Setting the biaxial strain in the (001) plane to reach a chosen mean nearest-neighbour distance in Pb5Te2Se3 (C2/m)

The aim is to find the biaxial strain in the (001) plane that gives Pb5Te2Se3 (C2/m) a mean nearest-neighbour distance of 3.124 Å, to within 0.001 Å. We run calculations with PET-MAD-S 1.6 in UPET 0.3.1 to find it. Only the following settings are possible for the runs: -1, -0.5, 0, +0.5 and +1 %.

At 0 %, the first run gives 3.121 Å. The value so far is too low. We know that stretching a crystal usually moves its atoms apart. So the next run used +0.5 %. It gave 3.125 Å. This is within the tolerance, and the search is finished. An interpolation between the runs puts the exact value of 3.124 Å at about +0.375 %.